# Candidate crystals of space group R3c for a prescribed density

We seek a crystal with a density of 9.1 g/cm³, within 0.1 g/cm³, among 9 crystals of space group R3c. Each candidate is calculated in turn with PBEsol, using VASP 6.6.1. The mean atomic mass of each candidate needs no new calculation. It is given in the table below.

| candidate | mean atomic mass (u) |
|---|---|
| AlGaSe3 | 67 |
| Au3AsS3 | 109 |
| LuAlO3 | 50 |
| LaBiO3 | 79 |
| Au3SbS3 | 116 |
| MgTiO3 | 24 |
| MnFeO3 | 32 |
| Au3PS3 | 103 |
| SnPbO3 | 75 |

The choice among candidates rests on a trend seen earlier for crystals of space group R3c. There, a higher density mostly accompanies a higher mean atomic mass.

MgTiO3 is calculated first. The result is 3.9 g/cm³.

Since the result is too low, a candidate with a higher mean atomic mass is chosen. Au3AsS3 has a mean atomic mass of 109 u and gives 8.8 g/cm³.

A linear estimate based on the two most recent results suggests a mean atomic mass of about 114 u. The nearest remaining crystal is Au3SbS3, whose mean atomic mass is 116 u. It gives 9.0 g/cm³.

This is the crystal that was looked for. No further candidate needs to be examined.